**Finding the biaxial strain in the (001) plane at which Zn2SO4 (P2/c) reaches a target minimum direct gap**

Which biaxial strain in the (001) plane gives Zn2SO4 (P2/c) a minimum direct gap of 3.171 eV, to within 0.008 eV? This is determined by calculations with PBE+D3(BJ) in Quantum ESPRESSO. No settings other than -1.5, -0.75, 0, +0.75 and +1.5 % can be run.

The search begins at -0.75 %, which gives 3.213 eV.

Too high. To find the direction, a second run follows at +0.75 %, giving 3.139 eV.

A straight line through the last two runs reaches the target at about +0.10 %. The nearest available setting is 0 %, which gives 3.176 eV.

That meets the target of 3.171 eV. Search complete.